# Target formation energy in crystals that contain cadmium

We search 13 crystals that contain cadmium for a formation energy of -0.45 eV/atom, within 0.07 eV/atom. One candidate is calculated at a time, with r2SCAN in VASP 6.6.1.

For each candidate, the mean nearest-neighbour distance is known from earlier calculations. The table shows these values.

| candidate | structure | mean nearest-neighbour distance (Å) |
|---|---|---|
| CdSnO3 | R32 | 2.112 |
| TiCd | CsCl type | 2.886 |
| Zn2CdSe2S | P1 | 2.421 |
| Mg3Zn3Cd2O8 | Cm | 1.991 |
| Cs2CdPbBr3Cl3 | Pmmm | 2.958 |
| Cd4HgTe5 | I-4 | 2.839 |
| Cd2Pb3TeSe4 | Cm | 2.882 |
| CdSnAsP | R3m | 2.533 |
| InCdSbS | R3m | 2.629 |
| Ga2Cd3SnO8 | Cm | 2.034 |
| CdHgO2 | P4/nmm | 2.364 |
| CdSiO3 | R-3 | 1.868 |
| ZnCd3Se2S2 | P3m1 | 2.518 |

The choice follows a trend seen in earlier results for crystals that contain cadmium. When the mean nearest-neighbour distance is larger, the formation energy is mostly higher too.

First candidate: CdHgO2. Result: -0.75 eV/atom. Below the target, so we move to a larger mean nearest-neighbour distance. ZnCd3Se2S2 has 2.518 Å and gives -0.76 eV/atom. Against the rule of thumb, ZnCd3Se2S2 moved away from the target. Other factors than mean nearest-neighbour distance matter too. We go on. Being below the target, this result leads us to InCdSbS, which has a larger mean nearest-neighbour distance of 2.629 Å. The calculation returns -0.45 eV/atom. This is the crystal the search looked for.